### Which pressure gives NiPtSi (half-Heusler) the Fermi velocity we want

Take NiPtSi (half-Heusler). Which pressure gives it a Fermi velocity of 7.077 ×10⁵ m/s, to within 0.020 ×10⁵ m/s? We'll find out by running PBEsol in VASP. Runs are possible at 0, 2.5, 5 and 10 GPa. That's the full list.

At 2.5 GPa, the result is 6.844 ×10⁵ m/s. That's our starting point. The value is too low. To see which way it moves, we need a second run. At 0 GPa it's 6.752 ×10⁵ m/s. A linear estimate from the last two runs says about 8.8 GPa. Closest available is 10 GPa. It gives 7.089 ×10⁵ m/s. That is inside the tolerance. We end the search after three runs.

Let's put all the runs in one table, first to last.

```
pressure (GPa),mean Fermi velocity (×10⁵ m/s)
2.5,6.844
0,6.752
10,7.089
```